The question is which pressure brings the mean nearest-neighbour distance of K3AuO (Pm-3m) to 2.83 Å, within 0.01 Å. Each run uses r2SCAN in VASP. The search is limited to runs at 0, 1.5, 3 and 4.5 GPa.

The first run, at 1.5 GPa, gives 2.78 Å. Because pressure usually brings the atoms closer together, a value that is too low points to 0 GPa. That setting gives 2.83 Å. That meets the target of 2.83 Å within tolerance. The search stops here, after two runs.